At which strain along [001] under uniaxial stress does the band gap of WMo3Se4S4 (Cm) come to 0.742 eV, within 0.007 eV? Calculations with PBE+D3(BJ), carried out in the unnamed plane-wave code, are used to answer this. Only the settings 0, +1.5, +3 and +4.5 % are available for the runs.

A first run is made at 0 %. It gives 0.779 eV.

The first run, at the extreme setting, gave a value that was too high, which leaves only one direction open. The run at +1.5 % comes next and yields 0.737 eV. At +1.5 %, the value of 0.737 eV meets the target of 0.742 eV, and the search is complete after two runs.